The question is at which pressure the mean nearest-neighbour distance of V3Si (Pm-3n) reaches 2.3966 Å, within 0.0020 Å. Calculations with r2SCAN in the unnamed code answer it. Calculations are available only at 0, 3, 6, 9 and 12 GPa, so the answer must be chosen from these settings.

Starting at 0 GPa gives 2.4078 Å. The value so far is too high. Since pressure usually brings the atoms closer together, the next run uses 6 GPa, which gives 2.3856 Å. A straight line through the two latest results gives about 3.0 GPa for the target. The nearest available setting, 3 GPa, yields 2.3964 Å. With this result inside the tolerance, the search stops.